For Zn5TeSe2S2 (R3m), the biaxial strain in the (0001) plane is changed until the density is 4.94 g/cm³, within 0.01 g/cm³. All runs are done with Stillinger-Weber in LAMMPS. Only the values -0.8, 0, +0.8 and +1.6 % can be sampled in the calculations.

The search begins at 0 %, which gives 4.91 g/cm³.

The last value was too low. It is known that stretching a crystal usually lowers its density. This points to −0.8 % as the next setting. The run gave 4.95 g/cm³.

This is within the tolerance of the target. The search ends here.